The question here is at which strain along [1-100] under uniaxial stress the mean nearest-neighbour distance of SiC (R3m) reaches 1.8870 Å, within 0.0008 Å. It is answered with r2SCAN calculations in the unnamed plane-wave code. Calculations for this entry are available only at -1.5, -0.75, 0, +0.75 and +1.5 %.

Starting at −1.5 %, the calculation gives 1.8695 Å.
Given that stretching a crystal usually moves its atoms apart, a result that is too low calls for a move toward 0 %. The run there gives 1.8850 Å.
The last step went the right way but not far enough, so the next run is at +0.75 %, further on, and gives 1.8875 Å.
This meets the target of 1.8870 Å within the tolerance, and the search is complete.

Below, the same runs are set out one per row, following the order in which they were made.

| strain (%) | mean nearest-neighbour distance (Å) |
|---|---|
| −1.5 | 1.8695 |
| 0 | 1.8850 |
| 0.75 | 1.8875 |